This search targets a density of 11.638 g/cm³ (within 0.005 g/cm³) for AuSn (NiAs type), varying the strain along [0001] under uniaxial stress. All runs use PBEsol in the unnamed plane-wave code. Runs can be performed at -1, -0.5, 0, +0.5 and +1 %, but not at any intermediate setting.

The first calculation, at +1 %, yields 11.588 g/cm³. Given that stretching a crystal usually lowers its density, we step from a result that is too low to +0.5 %. There we find 11.611 g/cm³.

A linear estimate from the last two results points to about -0.09 %, so we run at 0 % and obtain 11.635 g/cm³. The result falls within the tolerance, and no further runs are needed.